Target: a minimum direct gap of 0.65 eV for Sc3InN4 (Pmmm), within 0.01 eV. Parameter: shear strain between [100] and [010]. Method: WC in FLEUR. The crystal structures had been relaxed with PBE before these calculations. Settings other than 0, +1.5, +3 and +4.5 % cannot be run.

The search starts at 0 %, with a result of 0.68 eV. Starting from an end setting gave a result that is too high. The search therefore proceeds in the one direction left open, to +3 %, where the result is 0.60 eV. A straight line through the last two runs reaches the target at about +1.1 %. The nearest available setting is +1.5 %, which gives 0.65 eV. The result is within the tolerance, so no further runs are needed. Total: three runs.